Which of 15 crystals of space group P1 that contain sulfur has a formation energy of -0.14 eV/atom, within 0.03 eV/atom? We calculate the formation energy for one candidate at a time, with PBEsol in VASP 6.6.1.

Here are the candidates with their mean atomic mass, which is already known.

| candidate | mean atomic mass (u) |
|---|---|
| ZnBe2Cd3S6 | 51.08 |
| AlGa3TeSeS2 | 63.36 |
| Ga2HgS4 | 66.90 |
| ZrCdAu6SeS5 | 116.05 |
| Fe4SbAs3S4 | 58.18 |
| Ga2CuAgTe2SeS | 84.64 |
| Hg4Te2SeS | 146.07 |
| SnPb5Se2S4 | 120.07 |
| CdAg2SnSe2S2 | 83.62 |
| Ga2In6Te6SeS | 106.56 |
| La3Y3TaNbS14 | 63.92 |
| Mg2Ag4Ge2Te7S | 96.91 |
| Al3GaTeSeS2 | 52.67 |
| Na10In2Se3S5 | 42.84 |
| ZrCdAu6Se4S2 | 126.10 |

Among crystals of space group P1 that contain sulfur, a higher mean atomic mass mostly goes with a higher formation energy, according to earlier results. The search uses this to pick the next candidate.

The first candidate is Na10In2Se3S5. Its formation energy comes out at -1.00 eV/atom. That falls short. Next is Ga2In6Te6SeS, whose mean atomic mass is higher at 106.56 u. The calculation yields -0.29 eV/atom. Fitting a straight line to the last two results gives a mean atomic mass of about 120.02 u. So SnPb5Se2S4 is next, at 120.07 u. Its result is -0.53 eV/atom. Against expectation, SnPb5Se2S4 moved the value away from the target. The mean atomic mass is only part of the story. We keep looking. To bring the value up, we need a higher mean atomic mass. Hg4Te2SeS has 146.07 u and gives -0.15 eV/atom. The result is within the tolerance of the target value. This crystal is the answer.